At which biaxial strain in the (111) plane does the volume per atom of BP (zinc blende) reach 11.354 Å³, within 0.040 Å³? Calculations with r2SCAN in VASP 6.6.1 answer this. Values are available at -3.6, -2.4, -1.2 and 0 %. Other settings have no entries.

At -2.4 %, the first run gives 11.132 Å³. So far the result is too low. We know that stretching a crystal usually gives it more volume. This points to 0 %, which gives 11.635 Å³. A linear estimate places the target at about -1.3 %. So the next run is at -1.2 %, which gives 11.382 Å³. This matches the target of 11.354 Å³ within the tolerance. The search stops after three runs.